Using rev-vdW-DF2 in VASP 6.6.1, the band gap of 13 crystals with the wurtzite structure is calculated one candidate at a time until one lies within 0.090 eV of 0.439 eV. For each candidate, the formation energy from earlier calculations is given in the table.

```json
[
  {"candidate": "SnO", "formation energy (eV/atom)": -1.029},
  {"candidate": "CuS", "formation energy (eV/atom)": -0.267},
  {"candidate": "GeTe", "formation energy (eV/atom)": 0.078},
  {"candidate": "SnSe", "formation energy (eV/atom)": -0.308},
  {"candidate": "InN", "formation energy (eV/atom)": -0.012},
  {"candidate": "GeSe", "formation energy (eV/atom)": -0.094},
  {"candidate": "CdSe", "formation energy (eV/atom)": -0.560},
  {"candidate": "NiSe", "formation energy (eV/atom)": -0.165},
  {"candidate": "HS", "formation energy (eV/atom)": 0.235},
  {"candidate": "BS", "formation energy (eV/atom)": 0.367},
  {"candidate": "SiC", "formation energy (eV/atom)": -0.281},
  {"candidate": "AlN", "formation energy (eV/atom)": -1.597},
  {"candidate": "HgS", "formation energy (eV/atom)": -0.172}
]
```

For crystals with the wurtzite structure, earlier results indicate that the band gap is mostly smaller where the formation energy is higher. The choice of candidates follows this.

Starting with CuS, the result is 0.000 eV. The result falls short of the target. The next candidate therefore has a lower formation energy: CdSe (-0.560 eV/atom), which gives 0.425 eV. This crystal satisfies the tolerance and is the one looked for, and the search concludes after two runs.